Among crystals that contain lithium, a crystal with the wanted maximum atomic spin moment

The question for this entry: which of 11 crystals that contain lithium has a maximum atomic spin moment of 3.77 μB, within 0.10 μB? We calculate the maximum atomic spin moment with PBE in SIESTA 5.4.2, one candidate at a time. Keep in mind that the geometries were taken from a PBEsol relaxation done beforehand. Before starting, it helps to have the density of states near the Fermi level of each candidate at hand. These values come from earlier calculations:

```json
[
  {"candidate": "Li4In2CoCu", "structure": "R3m", "DOS within 0.2 eV of the Fermi level (states/eV per atom)": 0.6},
  {"candidate": "Li2FeCoO4", "structure": "I-4m2", "DOS within 0.2 eV of the Fermi level (states/eV per atom)": 0.5},
  {"candidate": "LiMnAs", "structure": "P4/nmm", "DOS within 0.2 eV of the Fermi level (states/eV per atom)": 0.7},
  {"candidate": "LiTlCo2", "structure": "P6_3/mmc", "DOS within 0.2 eV of the Fermi level (states/eV per atom)": 1.0},
  {"candidate": "LiTlFe2", "structure": "P6_3/mmc", "DOS within 0.2 eV of the Fermi level (states/eV per atom)": 0.8},
  {"candidate": "LiMn2AgO4", "structure": "Pmm2", "DOS within 0.2 eV of the Fermi level (states/eV per atom)": 0.3},
  {"candidate": "LiMn2InO4", "structure": "Pmm2", "DOS within 0.2 eV of the Fermi level (states/eV per atom)": 0.1},
  {"candidate": "LiTi2", "structure": "P6_3/mmc", "DOS within 0.2 eV of the Fermi level (states/eV per atom)": 1.4},
  {"candidate": "LiTiCo6C2", "structure": "P4/mmm", "DOS within 0.2 eV of the Fermi level (states/eV per atom)": 0.6},
  {"candidate": "Li2FeCoO4", "structure": "P2/m", "DOS within 0.2 eV of the Fermi level (states/eV per atom)": 0.2},
  {"candidate": "LiRu3Si2", "structure": "P6/mmm", "DOS within 0.2 eV of the Fermi level (states/eV per atom)": 1.0}
]
```

Earlier results tell us that for crystals that contain lithium, the maximum atomic spin moment is mostly smaller when the density of states near the Fermi level is higher. That guides the choice here. The first candidate is LiTiCo6C2. Its maximum atomic spin moment comes out as 0.65 μB. The result is below the target. We move to a lower density of states near the Fermi level and pick LiMn2InO4 (0.1 states/eV per atom), which gives 4.47 μB. Drawing a straight line through the last two points, we expect the target near a density of states near the Fermi level of 0.2 states/eV per atom. So we take Li2FeCoO4 (P2/m) (0.2 states/eV per atom) and get 3.82 μB. This is close enough to the target of 3.77 μB, and the search ends with this crystal after three runs.